# Solution: the pressure needed for a given volume per atom of SrTi2PbO6 (P4/mmm)

Problem: find the pressure for which the volume per atom of SrTi2PbO6 (P4/mmm) is 11.98 Å³, within 0.06 Å³. Method: calculations with revPBE, carried out in SIESTA. Keep in mind that the crystal can be computed at 0, 5, 10 and 20 GPa only.

At 0 GPa, the first calculation gives 12.61 Å³. It is known that pressure lowers the volume per atom. Since the value so far is too high, this points the search toward 10 GPa, and that setting gives 11.95 Å³.

This meets the target of 11.98 Å³ within the tolerance, and the search ends. If we interpolate between the runs, exactly 11.98 Å³ corresponds to about 9.55 GPa.